# Mean nearest-neighbour distance of AlTlAsP (P3m1) as a function of share of As replaced by Sb

We sought the share of As replaced by Sb at which the mean nearest-neighbour distance of AlTlAsP (P3m1) reaches 2.4894 Å within 0.0030 Å, using PBEsol calculations in VASP 6.6.1. Calculations are available only at the following settings: 0, 33.3, 66.7 and 100 %.

We began at 0 %, which yields 2.4489 Å. The first run used the extreme setting and returned a value that was too low. This left settings on a single side of it, of which 33.3 % was tried next. The result was 2.4687 Å. The straight line through the last two points meets the target at roughly 68 %. We therefore ran 66.7 %, the nearest available setting, and obtained 2.4877 Å. This lies within the tolerance of the target value, and the search therefore stops here.